### Which of the crystals of space group R-3m has the required maximum zone-centre phonon frequency without LO shift

In this exercise, the maximum zone-centre phonon frequency without LO shift of 11 crystals of space group R-3m is calculated candidate by candidate with PBEsol in the unnamed plane-wave code, until one is found at 374 cm⁻¹ within 20 cm⁻¹. For each candidate, the mean nearest-neighbour distance has already been calculated. The table gives these values.

| candidate | mean nearest-neighbour distance (Å) |
|---|---|
| BaHfAs2 | 2.8529 |
| Ti3Co4Rh | 2.3825 |
| Y2C | 2.4530 |
| Al4CoIr2 | 2.4995 |
| ZrNbC2 | 2.2589 |
| Nb2SiC | 2.3131 |
| La2Mg17 | 3.0270 |
| HfSi5N8 | 1.8426 |
| ZnCdSe2 | 2.6903 |
| YHfC2 | 2.3622 |
| GaTlSe2 | 2.7638 |

The choice is guided by a tendency seen in earlier results for crystals of space group R-3m: a larger mean nearest-neighbour distance mostly goes with a lower maximum zone-centre phonon frequency without LO shift.

1. The first calculation, for BaHfAs2, yields a maximum zone-centre phonon frequency without LO shift of 195 cm⁻¹.
2. This is too low, so a crystal with a smaller mean nearest-neighbour distance is taken next: Al4CoIr2, with a mean nearest-neighbour distance of 2.4995 Å. It gives 368 cm⁻¹.

The value is within the tolerance of the target, and this crystal is the one sought.